## Finding the thickness of a film with (110) faces at which PbTe (rock salt) has the desired electron affinity

For PbTe (rock salt), the thickness of a film with (110) faces is sought at which the electron affinity equals 3.7 eV to within 0.1 eV. The calculations use PBEsol in VASP 6.6.1. Runs can be carried out at the following settings only: 4.6, 9.1, 13.7 and 18.2 Å.

A first run is made at 9.1 Å. It gives 3.9 eV. Since the result lies above the target and the direction is not yet known, a second run is made at 18.2 Å, giving 4.1 eV.

Going the other way, to 4.6 Å, gives 3.6 eV. This is within the tolerance, and the search ends here.